Which of 13 crystals of four elements has a Young's modulus of 71.35 GPa, within 10.00 GPa? I calculate the Young's modulus one candidate at a time with PET-OMAD-S+D3(BJ) in UPET.

Earlier calculations give the mean nearest-neighbour distance of each candidate:

| candidate | structure | mean nearest-neighbour distance (Å) |
|---|---|---|
| AlB3Sb2As2 | Cmm2 | 2.1954 |
| Si3GeSe4S4 | P1 | 2.1907 |
| Mo4TeSe3S4 | P3m1 | 2.4395 |
| Sc2GaIn2N5 | R3m | 2.2094 |
| WMoTeSe3 | Pmn2_1 | 2.5372 |
| ZnCd3Te2Se2 | Pm | 2.5610 |
| Mg2Cd2Te3Se | Fmm2 | 2.6430 |
| AlGa2In3As6 | P-4m2 | 2.4865 |
| Mg2ZnCdSe4 | P3m1 | 2.5019 |
| AlCuSi2N4 | I-4 | 1.7961 |
| YScAl2N4 | R-3m | 2.1352 |
| Mo4Te2Se5S | Pm | 2.5053 |
| Cd5Te2Se2S | R3m | 2.6082 |

Within crystals of four elements, earlier results link a larger mean nearest-neighbour distance to a lower Young's modulus in most cases. I let this steer the search.

First, Mg2Cd2Te3Se: 30.31 GPa. Since the value falls short, I move to a smaller mean nearest-neighbour distance and choose ZnCd3Te2Se2 (2.5610 Å). The result is 41.03 GPa. Too low. I pick Mg2ZnCdSe4, with a smaller mean nearest-neighbour distance of 2.5019 Å, and get 39.58 GPa. Mg2ZnCdSe4 moved the result further from the target, so the mean nearest-neighbour distance alone is not a reliable guide. Since the value falls short, I move to a smaller mean nearest-neighbour distance and choose Mo4TeSe3S4 (2.4395 Å). The result is 115.51 GPa. From a straight line through the two latest results, the target lies near a mean nearest-neighbour distance of 2.4758 Å. AlGa2In3As6, with 2.4865 Å, is closest and gives 75.02 GPa. This is the crystal I was looking for, so the search ends here.